**Finding the biaxial strain in the (10-10) plane that sets the product of resistivity and mean free path of La (hcp)**

This search looks for the biaxial strain in the (10-10) plane at which the product of resistivity and mean free path of La (hcp) comes to 9.713 ×10⁻¹⁶ Ω m², within 0.020 ×10⁻¹⁶ Ω m². Each run uses r2SCAN in the unnamed plane-wave code. Only the values -2.25, -1.5, -0.75 and 0 % can be sampled in the calculations.

We start at 0 %. The result is 9.327 ×10⁻¹⁶ Ω m².

Run one used the outermost setting, and the value came out too low. The remaining settings are all on one side. The search moved to −1.5 %. This run gave 9.458 ×10⁻¹⁶ Ω m².

The value moved toward the target but did not reach it. The next run goes further, to −2.25 %. It gives 9.723 ×10⁻¹⁶ Ω m².

This result lies close enough to the target of 9.713 ×10⁻¹⁶ Ω m². The search stops after three runs.